**Searching crystals with the cubic perovskite structure for a wanted refractive index**

Among 13 crystals with the cubic perovskite structure, we want one whose refractive index is 2.182, within 0.030. The refractive index comes from r2SCAN calculations in the unnamed code, one crystal at a time.

We already know the band gap of every candidate from earlier calculations:

```
candidate  band gap (eV)
RbCdF3               4.0
SrSiO3               3.8
CsCdF3               4.1
RbTaO3               2.5
CsZnF3               4.6
SrTiO3               2.3
KTaO3                2.6
BaSnO3               1.6
BaLiF3               7.4
CsTaO3               2.3
MgTiO3               2.5
RbZnF3               4.7
CaTiO3               2.3
```

We use a trend from earlier results. In crystals with the cubic perovskite structure, a larger band gap usually comes with a lower refractive index.

The first candidate is RbTaO3. The calculation gives 2.270. Too high. We move to a larger band gap and choose KTaO3, whose band gap is 2.6 eV. The result is 2.216. The result is too high. Next comes a crystal with a larger band gap. We take SrSiO3 (3.8 eV) and get 1.916. The search ends here without a match. From the results so far and the search rule, the wanted crystal should have a band gap between 2.6 eV and 3.8 eV. No untried candidate lies in that range. The closest result was for KTaO3, with 2.216.